This search looked for a crystal among 12 crystals of space group P3m1 that contain phosphorus whose minimum direct gap came to 0.801 eV within 0.080 eV, calculating each candidate in turn with r2SCAN in VASP. Structural relaxation had been carried out earlier with a different method, PBE. Each candidate was listed with its mean atomic mass, which was known beforehand.

```
candidate,mean atomic mass (u)
Na3Li3P2,18.97
GaInAsP,72.61
Al2InP3,43.62
GaB2P3,30.71
AlGaIn2P4,56.28
B2PN,16.65
Ga6AsP5,54.01
Al3B3PN5,17.87
GaInP2,61.62
Al3AsP2,36.30
GaIn2As2P,80.03
AlInSbP,73.63
```

For crystals of space group P3m1 that contain phosphorus, earlier results showed that the minimum direct gap was mostly smaller where the mean atomic mass was higher. The search made use of this.

The search started with Ga6AsP5, for which the result was 1.287 eV. The result exceeded the target, and GaInAsP, whose mean atomic mass was 72.61 u, was chosen for its higher mean atomic mass. It gave 0.508 eV. The linear estimate from the last two results pointed to a mean atomic mass of about 65.61 u, and GaInP2, whose mean atomic mass was 61.62 u, came closest of the remaining crystals. It gave 0.963 eV. The search ended without a match. From the results so far and the rule that guided the search, the wanted crystal was expected to have a mean atomic mass between 61.62 u and 72.61 u, but none of the untried candidates fell in that range. The closest result was that of GaInP2, at 0.963 eV.